We search 10 crystals of two elements for one with a longitudinal speed of sound of 2.92 km/s within 0.20 km/s, calculating longitudinal speed of sound with PBEsol in VASP for one candidate at a time.

The volume per atom of the candidates, known from previous calculations, is listed below.

```
candidate	structure	volume per atom (Å³)
AuSn	R-3m	22.266
Al5Ni	C2/m	14.642
TaW3	Fm-3m	16.091
CuSe2	Pa-3	18.445
CaI2	Pnnm	39.886
ZrO2	P4_2/nmc	11.099
CuH	wurtzite	7.721
AgS	zinc blende	21.742
NiW3	Cu3Au type	14.418
NaPt2	cubic Laves	17.409
```

Candidates are ordered using a trend found earlier for crystals of two elements, in which a larger volume per atom mostly goes with a lower longitudinal speed of sound.

For NaPt2, the first candidate, the calculated longitudinal speed of sound is 4.32 km/s. Since the result is too high, the next candidate has a larger volume per atom. AuSn, with 22.266 Å³, gives 2.79 km/s. With this result, the crystal matching the target of 2.92 km/s is found.